At what pressure does the mean nearest-neighbour distance of V12AlSn3 (Pmmm) reach 2.4588 Å, within 0.0040 Å? Calculations with PBE in VASP 6.6.1 are used to answer this. Calculations are available at the following settings only: 0, 5, 10 and 20 GPa.

Starting at 0 GPa, one obtains 2.4808 Å. The last value was too high, and pressure usually brings the atoms closer together. Accordingly, 10 GPa is tried next and yields 2.4379 Å. Linear estimation from the last two runs suggests 5.1 GPa. Taking the nearest available setting, 5 GPa, one obtains 2.4586 Å. This falls within the tolerance of the target, so the search ends.